**Selecting one of the crystals that contain aluminium by its electronic permittivity**

Among 12 crystals that contain aluminium, I looked for one with an electronic permittivity of 7.2 (within 0.2), calculating candidates one by one with LDA in the unnamed plane-wave code. The table below gives the band gap of the candidates, taken from earlier calculations.

| candidate | band gap (eV) |
|---|---|
| AlAs (zinc blende) | 1.3 |
| AlCuS2 (P6_3/mmc) | 1.2 |
| ScAlN2 (R-3m) | 0.6 |
| AlInO3 (P6_3/mmc) | 2.5 |
| AlP (zinc blende) | 1.4 |
| ScAl2InN4 (Pmmm) | 1.9 |
| Al2InP3 (P3m1) | 1.1 |
| AlSb (zinc blende) | 1.1 |
| AlN (rock salt) | 4.7 |
| Al2GaP3 (P3m1) | 1.4 |
| AlN (NiAs type) | 4.9 |
| Al3BN4 (P-43m) | 3.3 |

The choice of the next candidate is guided by earlier results for crystals that contain aluminium, in which a larger band gap mostly coincided with a lower electronic permittivity. The first candidate is Al2GaP3, with a calculated electronic permittivity of 9.1. Since the result is above the target, I chose a crystal with a larger band gap, namely AlInO3 (2.5 eV), which gave 3.9. A linear estimate from the last two points places the target near a band gap of 1.8 eV. The closest remaining candidate is ScAl2InN4, at 1.9 eV, which yielded 7.2. This is the crystal in question, and the search ends after three runs.